## The maximum zone-centre phonon frequency without LO shift of crystals with the zinc-blende structure and the search for a target value

We look among 9 crystals with the zinc-blende structure for one with a maximum zone-centre phonon frequency without LO shift of 227.80 cm⁻¹, within 10.00 cm⁻¹. The maximum zone-centre phonon frequency without LO shift is calculated with PBE in GPAW 26.7.0, one candidate after another.

For each candidate, the mean nearest-neighbour distance is already known from earlier calculations, and we list it below.

| candidate | mean nearest-neighbour distance (Å) |
|---|---|
| GaP | 2.4005 |
| AlP | 2.3865 |
| AlAs | 2.4837 |
| GaBi | 2.7893 |
| MgTe | 2.8154 |
| WC | 2.0339 |
| AlSb | 2.6926 |
| AlN | 1.9107 |
| InP | 2.5750 |

The search is guided by a trend seen in earlier results for crystals with the zinc-blende structure, namely that those with a larger mean nearest-neighbour distance mostly have a lower maximum zone-centre phonon frequency without LO shift. We begin with GaP, whose maximum zone-centre phonon frequency without LO shift comes out at 352.67 cm⁻¹. The result lies above the target, and we therefore turn to a crystal with a larger mean nearest-neighbour distance: InP, whose mean nearest-neighbour distance is 2.5750 Å. It gives 286.47 cm⁻¹. The linear estimate from the last two results is a mean nearest-neighbour distance of about 2.7297 Å. Among the remaining crystals, AlSb, with 2.6926 Å, is nearest, and its value is 305.03 cm⁻¹. Here the rule of thumb fails, since AlSb lies further from the target than before. Other factors besides the mean nearest-neighbour distance play a part, and the search continues. To bring the value down, the next candidate is MgTe, with a larger mean nearest-neighbour distance, namely 2.8154 Å. Its result is 230.99 cm⁻¹. This crystal therefore meets the target of 227.80 cm⁻¹ within the tolerance, and the search ends after four runs.